Target volume per atom for Sb2O5 (P2_1/c): a search over pressure

Using SevenNet with SevenNet-0, the search determines the pressure at which the volume per atom of Sb2O5 (P2_1/c) equals 11.443 Å³, within a tolerance of 0.040 Å³. Calculations are limited to a fixed set of settings, namely 0, 2.5, 5 and 10 GPa.

A first calculation at 0 GPa yields 11.882 Å³. The latest result is too high. The next setting is taken from the side indicated by the fact that pressure lowers the volume per atom, so the search proceeds to 2.5 GPa, where the value is 11.644 Å³. A straight line through the last two runs reaches the target at about 4.6 GPa. The nearest available setting is 5 GPa, which gives 11.430 Å³. Since the result falls inside the tolerance, the search is complete after three runs.